## GeSn2C (Pmm2) and its mean nearest-neighbour distance: a scan of pressure

The mean nearest-neighbour distance of GeSn2C (Pmm2) is calculated at several values of pressure with PBEsol in VASP, until it reaches 2.1993 Å to within 0.0020 Å. Calculations are available only at 0, 1.5, 3 and 4.5 GPa.

The initial calculation, at 0 GPa, returns 2.2313 Å. At this stage the result is too high. It is known that pressure usually brings the atoms closer together, so the search moved to 3 GPa, which gave 2.2088 Å.

A straight line through the last two runs reaches the target at about 4.3 GPa. The nearest available setting is 4.5 GPa, which gives 2.1990 Å. That is close enough to the target of 2.1993 Å, and the search stops after three runs.